# Finding a crystal with a chosen density of states near the Fermi level among crystals that contain barium

To find which of 12 crystals that contain barium has a density of states near the Fermi level of 0.59 states/eV per atom within 0.01 states/eV per atom, I calculated the density of states near the Fermi level for one candidate at a time with PBE in VASP. Earlier calculations give the following mean nearest-neighbour distances for the candidates:

| candidate | structure | mean nearest-neighbour distance (Å) |
|---|---|---|
| BaSrZrRuO6 | Pmmm | 2.194 |
| BaYAu2O5 | P4/mmm | 2.257 |
| Ba2NbRuO6 | Fm-3m | 2.190 |
| BaCaCd2Si2 | Pmm2 | 2.875 |
| BaCaRu2O6 | I-42m | 2.128 |
| BaSrZr2Te6 | P-6m2 | 3.102 |
| BaSbBr | Fmmm | 3.115 |
| BaMg2Al2 | Cm | 2.941 |
| BaNiCuAs2 | I-4m2 | 2.628 |
| Ba2Pd4Bi3P | P4mm | 2.844 |
| BaAu4Bi2 | R-3m | 2.975 |
| Cs2Ba3Sr3 | R3m | 4.412 |

Looking at earlier results for crystals that contain barium, the ones with a larger mean nearest-neighbour distance mostly show a higher density of states near the Fermi level, so the mean nearest-neighbour distance serves as a guide in the choice.

For BaCaRu2O6, the first one tried, the density of states near the Fermi level is 0.43 states/eV per atom. Too low. A larger mean nearest-neighbour distance should help, so BaYAu2O5 is next, with a mean nearest-neighbour distance of 2.257 Å, and it gives 0.37 states/eV per atom. So BaYAu2O5 didn't follow the trend. Its result is further off, and the mean nearest-neighbour distance is evidently not all that counts. To bring the value up, the next candidate needs a larger mean nearest-neighbour distance. That is BaNiCuAs2, with 2.628 Å, which gives 0.59 states/eV per atom. So this crystal is the one, found after three runs.